At what biaxial strain in the (0001) plane does the volume per atom of AlBAs2 (R3m) reach 17.50 Å³ within 0.03 Å³? Runs with PET-OMAD-S in UPET 0.3.1 settle this. Calculations are available only at -2.25, -1.5, -0.75 and 0 %, so the answer must be chosen from these settings.

In the first run, at 0 %, the value obtained is 18.17 Å³.

The value so far is too high. Since stretching a crystal usually gives it more volume, the next run uses −0.75 %, which gives 17.95 Å³.

A straight line through the two latest results gives about −2.28 % for the target. The nearest available setting, −2.25 %, yields 17.50 Å³.

The target of 17.50 Å³ is thereby reached within the tolerance, after three runs in total.